Problem: at which shear strain between [010] and [100] does the mean nearest-neighbour distance of FePdPt2 (Pmmm) reach 2.679 Å, within 0.001 Å? Calculations with EAM in LAMMPS 22 Jul 2025 answer this. Only the following settings are available for calculation: 0, +0.75, +1.5 and +2.25 %.

At 0 %, the first run yields 2.690 Å. The first run, made at the end of the available range, gave too high a value. This leaves the settings on one side only. Of these, +0.75 % is next, and it yields 2.689 Å. Not yet far enough. Continuing to +2.25 % yields 2.669 Å. A line through the last two points meets the target at about +1.50 %. The run at +1.5 %, the nearest setting, yields 2.679 Å. This meets the target 2.679 Å within the tolerance. The search ends, having taken four runs.

For reference, the runs are tabulated here in the order in which they were carried out.

\begin{tabular}{lr}
\hline
strain (\%) & mean nearest-neighbour distance (Å) \\
\hline
0 & 2.690 \\
0.75 & 2.689 \\
2.25 & 2.669 \\
1.5 & 2.679 \\
\hline
\end{tabular}